To find where the band gap of CdTe (zinc blende) comes to 0.55 eV, within 0.01 eV, we vary the biaxial strain in the (111) plane and calculate each setting with PW91 in Elk 10.4.9. All calculations start from crystal structures that PBEsol has already relaxed. Each candidate setting must come from this list: 0, +0.75, +1.5 and +2.25 %.

Starting at 0 %, we get 0.74 eV. No setting lies past the first one, and that first run gives a value that is too high. The search therefore turns to the remaining side and tries +0.75 %, which produces 0.67 eV. Drawing a straight line through the two latest points puts the target near +2.04 %. At +2.25 %, the nearest setting we can use, the value is 0.55 eV. That is within the tolerance, so the search stops here.